Target for Si5Ge4C3 (P3m1): a lattice parameter c of 17.47 Å, within 0.01 Å. I vary the pressure and calculate each setting with r2SCAN+D3(BJ) in GPAW. My calculations are restricted to 0, 2, 4 and 6 GPa, so the answer has to come from those runs.

The first setting I try is 0 GPa. Result: 17.61 Å. The last result is too high, and pressure usually shortens the lattice parameters. I therefore chose 4 GPa as the next setting. Result: 17.47 Å. This is close enough to 17.47 Å, and the search ends.